**Screening films that contain zinc for a given ionisation energy**

Which of 15 films that contain zinc has an ionisation energy of 7.558 eV, within 0.070 eV? The ionisation energy is calculated with PBE0@PBE in GPAW 26.7.0, one candidate at a time. The geometries come from an earlier relaxation with PBE. Earlier calculations give the band gap of each candidate. The table lists these values.

| candidate | crystal structure | film | band gap (eV) |
|---|---|---|---|
| Li2ZnCdP2(11-20) | R3m | 4.2 Å | 2.81 |
| ZnTe(10-10) | wurtzite | 3.8 Å | 3.66 |
| MgZnO2(11-20) | P3m1 | 4.9 Å | 4.64 |
| ZnCdTe2(11-20) | R3m | 4.5 Å | 3.55 |
| Zn3CdO4(10-10) | – | 11 Å, Cd at the surface | 2.62 |
| Zn3SO2(110) | Cmc2_1 | 15.5 Å | 3.67 |
| Zn2TeSe(11-20) | R3m | 8.4 Å | 3.20 |
| MgZnCdTe3(11-20) | P3m1 | 4.5 Å | 3.76 |
| MgZnF4(100) | Cmmm | 6.7 Å | 7.46 |
| ZnSe(10-10) | – | 10 Å, Se at the surface | 3.35 |
| ZnCdSe2(11-20) | P3m1 | 8.4 Å | 3.24 |
| MgZn3Se2S2(11-20) | P3m1 | 10.0 Å | 3.88 |
| ZnBe3O4(010) | Amm2 | 6.8 Å | 2.85 |
| Li3Zn2SbO6(010) | C2/m | 4.6 Å | 4.51 |
| MgZnCd2Te4(010) | Cm | 6.9 Å | 3.09 |

Earlier work on films that contain zinc shows a trend. A larger band gap mostly comes with a higher ionisation energy. The next candidate is chosen with this in mind.

The search begins with MgZnCd2Te4(010), which gives an ionisation energy of 6.231 eV. This is too low. So a crystal with a larger band gap is next: Li3Zn2SbO6(010), with a band gap of 4.51 eV. It gives 7.253 eV. A straight line through the last two results puts the target at a band gap of about 4.93 eV. Of the crystals left, MgZnO2(11-20) comes nearest, with 4.64 eV. It gives 7.529 eV. This crystal meets the target of 7.558 eV. No more candidates need testing.